We have 13 films with (010) faces and want one with an ionisation energy of 4.639 eV, within 0.070 eV. The ionisation energy is calculated for one candidate at a time, with PBEsol using VASP.

The following table shows the band gap of the candidates, as found in earlier calculations.

| candidate | crystal structure | film | band gap (eV) |
|---|---|---|---|
| Na2CuF4(010) | P2_1/c | 4.6 Å | 1.19 |
| Sc2GeTe2Se2(010) | Imm2 | 8.5 Å | 0.53 |
| Ge2SnN4(010) | P2_1/m | 8.0 Å | 0.26 |
| SiGe(010) | Cm | 3.9 Å, H-capped | 1.95 |
| GaAlN2(010) | Pmc2_1 | 16.3 Å | 2.36 |
| Si4GeSn(010) | Imm2 | 18.0 Å, H-capped | 0.30 |
| Pb4Te2SeS(010) | C2/m | 11.0 Å | 0.18 |
| Si2Ge3Sn(010) | Cm | 6.1 Å, H-capped | 1.34 |
| ScAlIn2N4(010) | – | 9 Å, Al at the surface | 0.80 |
| ZrGeO4(010) | P2_1/c | 7.0 Å | 2.78 |
| HfSnO4(010) | P2_1/m | 5.2 Å | 1.84 |
| Si3Sn(010) | Fmm2 | 14.4 Å, H-capped | 0.41 |
| AlB3P2N2(010) | Cm | 7.6 Å | 0.71 |

Since earlier results for films with (010) faces show that a larger band gap mostly goes with a higher ionisation energy, we can use the band gap to guide the choice. The first candidate is GaAlN2(010), with an ionisation energy of 5.900 eV. This is too high, so a crystal with a smaller band gap comes next: Si2Ge3Sn(010), with 1.34 eV. It gives 4.652 eV. This matches the target within the tolerance, so this crystal is the one we were looking for.